Goal: find the biaxial strain in the (0001) plane at which the maximum zone-centre phonon frequency without LO shift of InAs (wurtzite) is 200.7 cm⁻¹, give or take 0.8 cm⁻¹. The calculations are done with PBE in VASP 6.6.1. Runs can only be done at the following settings: -2, -1, 0, +1 and +2 %.

We start at +1 % and get 193.9 cm⁻¹. That falls short of the target. To see which way to go we need a second run, at -1 %, and it gives 205.2 cm⁻¹.

A linear estimate based on the last two runs lands at about -0.2 %. The run at the nearest setting, 0 %, gives 200.4 cm⁻¹. This is close enough to the target of 200.7 cm⁻¹, which ends the search after three runs.